Finding the share of Mg replaced by Cu at which Mg3ZnO4 (Pmmm) reaches a target volume per atom

To answer at which share of Mg replaced by Cu the volume per atom of Mg3ZnO4 (Pmmm) reaches 9.17 Å³ within 0.02 Å³, runs with LDA in CP2K are carried out. Within this work, runs are possible at 0, 33.3, 66.7 and 100 % and at no other settings.

Starting at 33.3 %, the calculation gives 9.24 Å³. This is too high, and a single run does not show which way to go, so a second run is made at 0 %. It gives 9.31 Å³.

A straight line through the last two runs reaches the target at about 67 %. The nearest available setting is 66.7 %, and it gives 9.12 Å³. No setting reaches the target. The neighbouring settings 33.3 % and 66.7 % give results on either side of 9.17 Å³, but neither lies within the tolerance. The closer of the two is 66.7 %, with 9.12 Å³. A straight line between the two results reaches the target at about 53 %.